### Finding the biaxial strain in the (11-20) plane that gives HfTi2CN2 (P3m1) the wanted density

The aim is to locate the biaxial strain in the (11-20) plane for which HfTi2CN2 (P3m1) has a density of 9.037 g/cm³, accurate to 0.030 g/cm³, and UPET calculations at the PET-OMAD-S level serve this purpose. Because runs can be performed only at -4.5, -3, -1.5 and 0 %, the discussion that follows is confined to these settings.

The opening run is made at 0 % and returns 8.484 g/cm³. The result so far was too low, and since stretching a crystal usually lowers its density, the next run used -1.5 %, which gave 8.661 g/cm³. Drawing a straight line through the last two points suggests roughly -4.7 %, so the run is made at the nearest setting, -4.5 %, which yields 9.037 g/cm³. As this result falls within the tolerance around the target of 9.037 g/cm³, the search stopped at this point.